## Adjusting strain along [0001] under uniaxial stress to reach a chosen mean nearest-neighbour distance in Mg2ZnO3 (P-3m1)

Task: set the strain along [0001] under uniaxial stress so that the mean nearest-neighbour distance of Mg2ZnO3 (P-3m1) is 2.0990 Å, within 0.0005 Å. Method: PBEsol. Program: VASP. Only the settings -3, -2, -1 and 0 % can be computed.

The search starts at -1 %. The result is 2.1025 Å.

The value so far is too high. Since stretching a crystal usually moves its atoms apart, the next setting is -2 %. It gives 2.0990 Å.

This lies within the tolerance. The search is complete after two runs.